# Finding the biaxial strain in the (010) plane that gives BeCd2HgTe4 (Pm) a target in-plane stress

I look for the biaxial strain in the (010) plane that gives BeCd2HgTe4 (Pm) an in-plane stress of 0.6 GPa, within 0.1 GPa. Method: PBE, run in VASP. Only -1.5, -0.75, +0.75 and +1.5 % can be computed, so I stay with those.

I begin with +1.5 % and get 1.1 GPa. So far the result is too high. I know that more stretching needs more tensile stress. That points to +0.75 %, and there I got 0.5 GPa. This result is within the tolerance, so no further runs are needed.